The aim was to find, among 9 crystals that contain scandium, a crystal whose volume per atom equals 11.763 Å³ to within 0.400 Å³. Each candidate was calculated in turn using LDA in VASP.

The mean atomic mass, which is already known for every candidate, is listed below.

| candidate | mean atomic mass (u) |
|---|---|
| ScAl3O6 (R3) | 22 |
| Li5ScTeN2 (P4/mmm) | 26 |
| ScGaIn4N6 (P3m1) | 55 |
| ScGe (rock salt) | 59 |
| YSc2N3 (P-3m1) | 37 |
| LaYSc2O6 (P-3m1) | 41 |
| LaScO3 (C2/m) | 46 |
| ScGaBN3 (P3m1) | 28 |
| La2ScHf (Pmm2) | 125 |

Among crystals that contain scandium, earlier results show that a higher mean atomic mass generally goes with a larger volume per atom. This trend guided the choice of candidates.

We began with LaYSc2O6, for which the volume per atom was calculated to be 13.700 Å³.

To lower the value, a candidate with a lower mean atomic mass was selected. ScGaBN3, with 28 u, gave 10.184 Å³.

Linear estimation from the two most recent results points to a mean atomic mass of about 34 u. Among the remaining crystals, YSc2N3, with 37 u, is closest and gave 11.921 Å³.

This crystal thus satisfies the target of 11.763 Å³ and concludes the search.